Locating the number of layers at which GaS (P6_3/mmc) attains a prescribed ionisation energy

We ask what number of layers brings the ionisation energy of GaS (P6_3/mmc) to 5.880 eV, allowing a deviation of 0.020 eV. The answer is sought through calculations with LDA in GPAW 26.7.0. Runs are possible at no settings other than 1, 2, 3 and 4 layers, so the question can be answered only to within the spacing of this set.

We begin at 3 layers, where the calculation gives 5.952 eV. The result exceeds the target. With only one run it is not yet known which way the setting should change, so a second run follows at 2 layers, and it yields 6.121 eV. This moved away from the target, so we turn to the other side and try 4 layers, which gives 5.890 eV. This lies within the tolerance, and the search ends here.

The table below summarises the full sequence of runs just described, from the first to the last.

| layers | ionisation energy (eV) |
|---|---|
| 3 | 5.952 |
| 2 | 6.121 |
| 4 | 5.890 |